Screening crystals of space group I4/mmm that contain iodine for a target density

I looked for a density of 2.217 g/cm³, within 0.100 g/cm³, among 11 crystals of space group I4/mmm that contain iodine. Each candidate was calculated in turn, using PBE in VASP. The mean atomic mass is already known for every candidate. Here it is:

| candidate | mean atomic mass (u) |
|---|---|
| Na2PdI6 | 102 |
| Cd4CI4 | 108 |
| Rb2HfI2Cl4 | 83 |
| CsK3I2Br2 | 83 |
| Cs2NaBiI6 | 126 |
| Cs2SnI4Br2 | 117 |
| CsRb3I2Br2 | 100 |
| K4AsI | 60 |
| Cs2PdI6 | 126 |
| Cs2HgPdI6 | 133 |
| CaCdAg4I2N2 | 87 |

Among crystals of space group I4/mmm that contain iodine, a higher mean atomic mass mostly goes with a higher density. That guides the choice here.

The first run was for Cs2PdI6. It gave a density of 4.726 g/cm³. The result was above the target. So I went to a lower mean atomic mass and chose CaCdAg4I2N2 (87 u). That gave 6.993 g/cm³. That didn't follow the rule. The result for CaCdAg4I2N2 moved away from the target, so more than mean atomic mass matters here. I kept going. Since the value lies above the target, K4AsI is chosen for its lower mean atomic mass of 60 u. It yields 2.171 g/cm³. This one fits, so I stopped here.